## Selecting one of the crystals of space group Pm that contain sulfur by its minimum direct gap

The search covers 11 crystals of space group Pm that contain sulfur. The goal is a minimum direct gap of 0.4 eV, within 0.1 eV. Each candidate is calculated in turn with r2SCAN+rVV10 in VASP. The structures were not relaxed with the method used here. They were relaxed with rev-vdW-DF2 first. The mean atomic mass of each candidate is listed below. These values are already known.

```
candidate   mean atomic mass (u)
Ge3SnS4                       58
PtSnSe3S                      97
Mo4Te5SeS2                    97
Ge8Se7S                       73
Pb4TeSe2S                    143
HfPtSe3S                     107
Ge4Se3S                       70
WMoSeS3                       76
W2Mo2Te5S3                   108
Sn4TeSe2S                     99
GeSnPb2S4                     92
```

Earlier results on crystals of space group Pm that contain sulfur give a trend. Where the mean atomic mass is higher, the minimum direct gap is mostly smaller. The choice of candidate follows it.

First comes Ge3SnS4, with a minimum direct gap of 1.4 eV. The value is too high. So the next pick is W2Mo2Te5S3, whose mean atomic mass is higher, at 108 u. It gives 0.4 eV. This is the crystal sought. The search took two runs.